**Search among crystals that contain oxygen for a given density**

Which of 14 crystals that contain oxygen has a density of 4.52 g/cm³, within 0.20 g/cm³? Candidates are calculated one after another with LDA, run in Quantum ESPRESSO 7.5.

The mean atomic mass of each candidate is already known and is listed below.

```
candidate,mean atomic mass (u)
Sr2NbMoO6 (P4/mmm),46.0
VRuO4 (Cmmm),36.0
Cr2Cu6BrClO8 (P4mm),40.5
NaLiTa2O6 (R3),48.8
BaTiO3 (Amm2),46.6
SrMgO2 (P4/mmm),36.0
AsNO (I2_12_12_1),35.0
Li3ClO (Pm-3m),14.5
Ca2TiMnO6 (P4/mmm),27.9
RbTaO3 (cubic perovskite),62.9
CaSnO3 (R3m),41.4
Li2HfO3 (C2/m),40.1
WO2 (rutile),71.9
LaFeAsO (P4/nmm),71.4
```

The choice was guided by earlier results for crystals that contain oxygen: where the mean atomic mass is higher, the density is mostly higher as well.

Li2HfO3 is calculated first. Its density comes out as 6.55 g/cm³. Above target, so the next candidate has a lower mean atomic mass: Ca2TiMnO6 at 27.9 u, giving 4.41 g/cm³. This crystal is the one sought, and the search ends.